Finding the thickness of a film with (100) faces at which Si2CN4 (Aea2) reaches a target ionisation energy

At which thickness of a film with (100) faces does the ionisation energy of Si2CN4 (Aea2) reach 6.586 eV, within 0.005 eV? Calculations with PBE in Quantum ESPRESSO should answer this. The choice is limited to 5.5, 8.3, 11.1 and 13.8 Å. Settings in between can't be run.

At 8.3 Å, the result is 6.512 eV. That is too low. One run alone does not tell which way to go, so the next is at 11.1 Å. It gives 6.573 eV.

That was the right way, though not far enough. A run further on, at 13.8 Å, gives 6.586 eV. That matches 6.586 eV within the tolerance, so no more runs are needed.